We want the mean nearest-neighbour distance of ZnSiO3 (C2/m) at 1.7794 Å, within 0.0020 Å, and need the biaxial strain in the (010) plane that gets us there. Method: CHGNet 0.3.0, program: the chgnet package. The available settings are limited to -2.4, -1.6, -0.8 and 0 %, and the answer must be sought among these.

Starting point 0 %, result 1.7833 Å. −1.6 % is the next setting to try, since the current value is too high and stretching a crystal usually moves its atoms apart. It comes out at 1.7680 Å.

With the target between −1.6 % and 0 %, the next run is at −0.8 %. It gives 1.7758 Å. This search ends without a match. The target, 1.7794 Å, lies between the results of the neighbouring settings −0.8 % and 0 %, and neither is close enough. −0.8 % comes nearest, giving 1.7758 Å. A linear estimate puts 1.7794 Å at roughly −0.42 %.

Below is the full list of runs described above, kept in run order.

\begin{tabular}{lr}
\hline
strain (\%) & mean nearest-neighbour distance (Å) \\
\hline
0 & 1.7833 \\
-1.6 & 1.7680 \\
-0.8 & 1.7758 \\
\hline
\end{tabular}